The question addressed was which of 15 films with (11-20) faces that contain sulfur attains an ionisation energy of 5.770 eV, within 0.070 eV. The ionisation energy was calculated successively for single candidates, using PBEsol with GPAW 26.7.0.

The band gap of each candidate is known from earlier calculations and is listed below.

| candidate | crystal structure | film | band gap (eV) |
|---|---|---|---|
| SnPbSeS(11-20) | P3m1 | 4.1 Å | 1.3 |
| MgCdSeS(11-20) | P3m1 | 4.2 Å | 2.8 |
| Zn2BeS3(11-20) | P3m1 | 3.7 Å | 3.4 |
| MnZnS2(11-20) | P3m1 | 5.8 Å | 0.4 |
| LuCuS2(11-20) | P3m1 | 3.8 Å | 2.0 |
| Zn3BeSeS3(11-20) | P3m1 | 7.5 Å | 2.7 |
| ZnS(11-20) | wurtzite | 11.3 Å | 2.5 |
| Sn2TeS(11-20) | R-3m | 8.5 Å | 0.6 |
| Li2S(11-20) | P6_3/mmc | 7.8 Å | 3.3 |
| ZnCd2Te2S(11-20) | P3m1 | 4.3 Å | 2.1 |
| Na3LiS4(11-20) | P-6m2 | 8.6 Å | 1.3 |
| CsLuS2(11-20) | P6_3/mmc | 3.9 Å | 2.9 |
| Mg4TeSeS2(11-20) | P3m1 | 6.3 Å | 2.6 |
| Cd2HgSeS2(11-20) | P3m1 | 8.4 Å | 1.2 |
| Ge2SnS3(11-20) | P3m1 | 5.8 Å | 0.5 |

Among films with (11-20) faces that contain sulfur, a larger band gap has mostly been found together with a higher ionisation energy in earlier results. The choice of the next candidate is guided by this.

MnZnS2(11-20) was calculated first, yielding an ionisation energy of 4.992 eV. A result below the target was obtained, so SnPbSeS(11-20) was selected, having a larger band gap of 1.3 eV. The calculation gave 4.888 eV. Against expectation, the value for SnPbSeS(11-20) lies further from the target. Evidently the band gap does not determine the outcome alone. The search was continued. Since the last result was too low, a candidate with a larger band gap was taken. For Mg4TeSeS2(11-20) (2.6 eV), 5.744 eV was obtained. For Mg4TeSeS2(11-20), 5.744 eV was obtained, which lies within the tolerance. The search was thus completed after three runs.